# Screening crystals of space group P4/mmm for transverse speed of sound

The target is a transverse speed of sound of 5.52 km/s, within 0.09 km/s, among 13 crystals of space group P4/mmm. Each candidate is calculated in turn with PBEsol, using the unnamed code. For every candidate the mean atomic mass is already available:

```
candidate  mean atomic mass (u)
Y3Zn2Cu                    76.8
Al4CuRh5                   68.6
V2AlFe3                    49.4
NbMo2                      94.9
CoRuSi2                    54.0
ScTiN2                     30.2
Y2Sc5AlN8                  33.9
AlRu2Mo                    81.3
Zr2AsN                     67.8
TiAl5AgMo                  48.3
ZrTiN2                     41.8
SrCaSn2O6                  46.1
NbWSi4                     64.8
```

For crystals of space group P4/mmm, earlier results show that the transverse speed of sound is mostly lower where the mean atomic mass is higher. This rule guides which candidate comes next. The search opens with Al4CuRh5, whose transverse speed of sound comes out as 3.50 km/s. Since the result falls short of the target, ScTiN2 follows, its mean atomic mass being lower at 30.2 u. The result is 6.21 km/s. A straight line through the last two results puts the target at a mean atomic mass of about 40.0 u. Of the remaining candidates, ZrTiN2 comes nearest (41.8 u) and gives 5.14 km/s. On a straight line through the previous two results, the target falls at a mean atomic mass of about 37.7 u. Next is Y2Sc5AlN8 (33.9 u), giving 5.50 km/s. The search ends here, since this crystal meets the target of 5.52 km/s.